Using UPET at the PET-MAD-S 1.6 level, we search for the biaxial strain in the (001) plane at which the density of Cs2LiLaCl6 (P4/mmm) equals 3.40 g/cm³ within 0.01 g/cm³. The available runs are restricted to settings of -3, -2, -1 and 0 %.

We begin at 0 %, which gives 3.29 g/cm³. The current value is too low. As stretching a crystal usually lowers its density, the appropriate next setting is −1 %, for which the calculation returned 3.35 g/cm³.

From a linear estimate through the last two points, the target is expected near −1.8 %. We therefore run at −2 %, the closest available setting, and obtain 3.40 g/cm³. With this result inside the tolerance, the search is complete after three runs in total.